A search for effective electron mass among crystals that contain aluminium

Here we search 9 crystals that contain aluminium for an effective electron mass of 0.315 mₑ, to within 0.010 mₑ. Each candidate is calculated in turn with PBEsol, using SIESTA 5.4.2. The geometries come from an earlier relaxation with PBE. The table below shows each candidate's band gap, as found in earlier calculations.

```
candidate           band gap (eV)
LaLuAl2O6 (I-42m)            3.78
ScAl2BiO6 (R32)              2.32
Al3BAs4 (Cm)                 0.38
Al5GaN6 (R3)                 3.66
Al2GaInP4 (Cm)               1.21
Al3AsP2 (Pmm2)               1.16
Ba2TaAlO6 (P4/mmm)           0.81
Al3BP4 (Cm)                  0.79
Al3BN4 (Cm)                  3.85
```

The choice is guided by a trend seen earlier for crystals that contain aluminium: those with a larger band gap tend to have a larger effective electron mass.

The first candidate is LaLuAl2O6, with an effective electron mass of 0.722 mₑ. Above target. Next is Al3BP4, chosen for its smaller band gap (0.79 eV), and it gives 0.320 mₑ. That matches 0.315 mₑ closely enough, so this crystal is the one.